Which of 12 crystals that contain aluminium has a band gap of 2.1 eV, to within 0.1 eV? The band gap is obtained candidate by candidate from HSE06@PBE calculations in GPAW. Before these calculations, the structures had been relaxed using PBE. The table below lists the candidates together with their known mean atomic mass.

```
candidate           mean atomic mass (u)
CaZrAl2O6 (R32)                       28
AlGa7N8 (P3m1)                        39
YAl2InO6 (R3)                         35
Al4Si2GeSnO14 (Cm)                    26
Al6AsP5 (R3)                          33
Al2O3 (Pnnm)                          20
AlGa2P3 (Imm2)                        43
Li2AlGaO4 (C2/m)                      22
AlGa2InP4 (P-42m)                     51
LuAl2GaS6 (R3)                        49
Al3Ga2InN6 (P1)                       35
Al3NO3 (R-3m)                         20
```

For crystals that contain aluminium, previous results show a smaller band gap in most cases where the mean atomic mass is higher. This relation directs the search.

The first candidate is AlGa2P3, with a band gap of 2.4 eV. The value lies above the target. The search therefore moves to LuAl2GaS6, with a higher mean atomic mass of 49 u, and obtains 2.6 eV. With LuAl2GaS6, the result moves away from the target, which shows that the mean atomic mass is not all that counts. The search is continued. As the result exceeds the target, the next candidate has a higher mean atomic mass. This is AlGa2InP4, at 51 u, which gives 2.1 eV. The result matches the target of 2.1 eV within the tolerance, so this is the crystal that was looked for.